Volume per atom of Ga3In4As7 (R3m) as a function of biaxial strain in the (0001) plane

Exercise: at which biaxial strain in the (0001) plane does the volume per atom of Ga3In4As7 (R3m) reach 25.64 Å³, within 0.06 Å³? We answer this with r2SCAN calculations in the unnamed plane-wave code. Consider only -3, -2, -1 and 0 %, since runs at any other setting are not possible here.

The first run, at 0 %, gives 26.02 Å³.

The value so far is too high. Since stretching a crystal usually gives it more volume, the next setting is -1 %. It gives 25.64 Å³.

The result is within the tolerance of the target value, so no further run is needed. The search took two runs.